# The pressure that gives Hf2Ti3O10 (R-3m) a chosen mean nearest-neighbour distance

For Hf2Ti3O10 (R-3m), the mean nearest-neighbour distance depends on pressure. The aim is a value of 2.0364 Å, within 0.0020 Å. The calculations are done with r2SCAN+rVV10 in VASP 6.6.1. The settings at which a calculation may be performed are restricted to 0, 5, 10 and 15 GPa.

The search begins at 0 GPa. There the value is 2.0668 Å.

So far the result was too high. It is known that pressure usually brings the atoms closer together. That pointed to 5 GPa as the next setting. The run gave 2.0559 Å.

Draw a straight line through the last two results. It meets the target near 13.9 GPa. The closest setting is 15 GPa, which gives 2.0362 Å.

This is within the tolerance. The search ends here.